**How to screen crystals of space group P4/mmm that contain fluorine for a target elastic constant C11**

Here we look for a crystal with an elastic constant C11 of 139 GPa, within 4 GPa, among 11 crystals of space group P4/mmm that contain fluorine. One candidate at a time is calculated with PET-MAD-S 1.6+D3(BJ) using UPET. Earlier calculations give the formation energy of each candidate, listed in the table below.

```
candidate   formation energy (eV/atom)
Rb5PF2                         -1.5541
K4SrSe2F2                      -1.9199
Cs2CdCl2F2                     -2.3840
CsKF2                          -2.9018
Na4SrTe2F2                     -1.8462
Al2InF9                        -3.3991
Rb2CdCl2F2                     -2.3890
Rb4SrSe2F2                     -1.8103
Na4SrSe2F2                     -1.9860
Rb2CaZnF6                      -3.3157
Rb2MgZnF6                      -3.2388
```

Among crystals of space group P4/mmm that contain fluorine, those with a higher formation energy have mostly shown a lower elastic constant C11 in earlier results. That rule guides the choice here.

Starting with CsKF2, the calculation yields 39 GPa. That falls short, so the next candidate is Al2InF9, with a lower formation energy of -3.3991 eV/atom. Its result is 287 GPa. A straight line through the last two results puts the target at a formation energy of about -3.1023 eV/atom. Among the crystals left, Rb2MgZnF6 comes nearest (-3.2388 eV/atom), and it gives 139 GPa. This crystal matches the target, which ends the search after three runs.